**Searching crystals that contain yttrium for a wanted formation energy**

Here the candidates are 11 crystals that contain yttrium, and the target is a formation energy of -0.9947 eV/atom within 0.0700 eV/atom. We compute it with PBE in CP2K for one crystal at a time. Below is the mean atomic mass of each candidate, known before the search starts.

```
candidate          mean atomic mass (u)
YInN2 (P4/mmm)                       58
Y2Sc3N5 (Immm)                       38
Y3AlN4 (R-3m)                        44
LaYRu4As4 (C2/m)                     93
YSc2AlIn2N6 (C2)                     43
Li4YVO6 (C2)                         22
KYHf2O6 (P4/mmm)                     58
Rb2YAuCl6 (Fm-3m)                    67
LuYMg (C2)                           96
YNi2Ge2 (I4/mmm)                     70
YTaPb2S6 (C2/m)                      88
```

In earlier work on crystals that contain yttrium, crystals with a higher mean atomic mass mostly had a higher formation energy. We rely on this trend, within crystals that contain yttrium, to pick the next candidate. For Rb2YAuCl6, the first crystal we calculate, the formation energy is -1.7550 eV/atom. As the value falls short of the target, the next candidate is chosen with a higher mean atomic mass. This is LaYRu4As4 (93 u), which yields -0.6883 eV/atom. Fitting a straight line to the last two results points to a mean atomic mass of about 86 u. The nearest candidate left is YTaPb2S6 with 88 u, and we find -1.0021 eV/atom. The search ends here, since this is the crystal we wanted.